## Strain along [11-20] under uniaxial stress and the volume per atom of LiNbO2 (P6_3/mmc)

At which strain along [11-20] under uniaxial stress does the volume per atom of LiNbO2 (P6_3/mmc) reach 9.295 Å³, within 0.008 Å³? Calculations with PBEsol in the unnamed code answer this. The calculations can be done at -3, -2, -1 and 0 % only.

First, a run at -1 %. It gives 9.352 Å³. A value that is too high calls for a change of setting. Since stretching a crystal usually gives it more volume, the change went toward -3 %. This gave 9.240 Å³. The last two runs define a straight line. It meets the target near -2.0 %. The nearest setting we can use is -2 %, which gives 9.296 Å³. The result lies within the tolerance. No further runs are needed.